Looking for a density of states near the Fermi level of 0.58 states/eV per atom within 0.04 states/eV per atom among 12 films that contain titanium, calculating one candidate at a time with PBE in VASP 6.6.1.

For a start, here is the mean nearest-neighbour distance of each candidate from earlier calculations.

| candidate | crystal structure | film | mean nearest-neighbour distance (Å) |
|---|---|---|---|
| Ti4Ta(10-10) | – | 13 Å, Ta at the surface | 2.809 |
| TiNi(100) | – | 8 Å, Ti at the surface | 2.482 |
| TiNb(100) | Cmmm | 8.2 Å | 2.740 |
| TiAl3Ni2(10-10) | P-3m1 | 4.8 Å | 2.435 |
| TiTa3(010) | Cmmm | 4.7 Å | 2.680 |
| Ti2Al3(111) | – | 12 Å, Ti at the surface | 2.790 |
| TiAlC2(10-10) | R-3m | 5.3 Å | 1.919 |
| TiAlCo2(110) | – | 8 Å, Ti at the surface | 2.450 |
| Hf2TiN3(10-10) | P-3m1 | 5.5 Å | 2.026 |
| TiS(10-10) | NiAs type | 11.3 Å | 2.421 |
| ZrTi4N5(001) | Immm | 15.3 Å | 2.083 |
| Ti2Fe3(001) | – | 7 Å, Ti at the surface | 2.454 |

Earlier work on films that contain titanium suggests a rule of thumb: where the mean nearest-neighbour distance is larger, the density of states near the Fermi level is mostly higher too. We follow it here.

The first run is TiNi(100), giving 1.02 states/eV per atom.

The last result is above the target, so the search moves to a smaller mean nearest-neighbour distance. ZrTi4N5(001), with 2.083 Å, gives 0.46 states/eV per atom.

That falls short. Trying a larger mean nearest-neighbour distance with TiS(10-10) (2.421 Å) gives 0.89 states/eV per atom.

After three runs, the search ends without a suitable crystal. By the guiding rule and what we've computed, its mean nearest-neighbour distance should lie between 2.083 Å and 2.421 Å. No untried candidate does. The best we got was 0.46 states/eV per atom, for ZrTi4N5(001).